# Which of the crystals of space group P-4m2 has the wanted minimum direct gap

Which of 9 crystals of space group P-4m2 has a minimum direct gap of 0.42 eV, within 0.10 eV? We calculate the minimum direct gap for one candidate at a time with rSCAN in GPAW 26.7.0. The geometries used here come from earlier relaxations with PBEsol.

Below, the candidates are listed with their known mean atomic mass.

```
candidate	mean atomic mass (u)
GaAlN2	31.2
Be4Te3Se	62.2
InAlSb2	96.3
In2AsP	83.9
NbAlO4	30.6
HfTiS4	59.1
Al4Bi3As	101.2
YTaO4	55.6
ScNbO4	33.6
```

The search is guided by earlier results for crystals of space group P-4m2: where the mean atomic mass is higher, the minimum direct gap is mostly smaller.

First we calculate Be4Te3Se: the minimum direct gap is 2.22 eV. The value is too high. InAlSb2, with a higher mean atomic mass of 96.3 u, comes next and gives 1.00 eV. We need a lower value and therefore a higher mean atomic mass. The next candidate, Al4Bi3As (101.2 u), yields 0.37 eV. With this result the target of 0.42 eV is met, and the search among the crystals is complete.